Finding the biaxial strain in the (0001) plane at which ScAlN2 (P3m1) reaches a set in-plane stress

At which biaxial strain in the (0001) plane does the in-plane stress of ScAlN2 (P3m1) reach −3.635 GPa, within 0.700 GPa? PBE calculations in CP2K 2026.2 answer this. The accessible settings are limited to -3, -1.5, +1.5 and +3 %.

Starting at −3 %, the value is −8.068 GPa. It is known that more stretching needs more tensile stress. The value so far is too low, so the search continues with −1.5 %, which yields −3.705 GPa. The value falls within the tolerance, and no further runs are needed.